The aim is to find the biaxial strain in its plane at which MoSeS (single layer) has a band gap of 0.86 eV, to within 0.03 eV. I use PBEsol in FLEUR. The crystal structures were relaxed beforehand with r2SCAN. Available settings: 0, +1, +2 and +3 %. Calculations at other settings are not possible.

Run one, at 0 %: 1.49 eV.

My first run used the setting at one end of the range, and its result came out too high. That leaves only settings on one side, so I ran +2 % next, which gives 1.07 eV.

Fitting a straight line to the last two runs, I expect the target near +3.0 %. The run at +3 %, the nearest option, gives 0.88 eV.

The value is close enough to 0.86 eV, so I end the search after three runs.

All runs from this brief appear below in the order in which they were made.

\begin{tabular}{lr}
\hline
strain (\%) & band gap (eV) \\
\hline
0 & 1.49 \\
2 & 1.07 \\
3 & 0.88 \\
\hline
\end{tabular}